For SnS2 (CdI2 type), the biaxial strain in the (0001) plane was sought at which the density equals 4.618 g/cm³, within 0.006 g/cm³. The answer was obtained from MACE-MPA-0+D3(BJ) calculations in MACE. Runs can only be carried out at the following settings: -1, -0.5, 0, +0.5 and +1 %.

A value of 4.559 g/cm³ was obtained from the first run, at 0 %. The run so far gave a value that is too low, and stretching a crystal usually lowers its density. This points towards −1 %, which was run next and gave 4.621 g/cm³. The tolerance is met by this value, so the search was concluded. Exactly 4.618 g/cm³ would be obtained at about −0.952 %, as estimated by interpolation between the runs.